The aim is to determine the shear strain ε_xy for which Ca (fcc) attains a shortest interatomic distance of 3.910 Å, within a tolerance of 0.004 Å. The calculations are carried out in the unnamed plane-wave code with PBE. Calculations are available only at the following settings: 0, +0.29, +0.57, +0.86, +1.14, +1.43, +1.71 and +2 %.

The first run, at +1.14 %, gives 3.863 Å. The value is too low, and one run alone does not indicate how the setting should change. A second calculation at +0.57 % yields 3.886 Å. A straight line through the last two runs reaches the target at about −0.02 %. The nearest available setting is 0 %, which gives 3.908 Å. This lies within the tolerance around the target of 3.910 Å, and the search ends after three runs.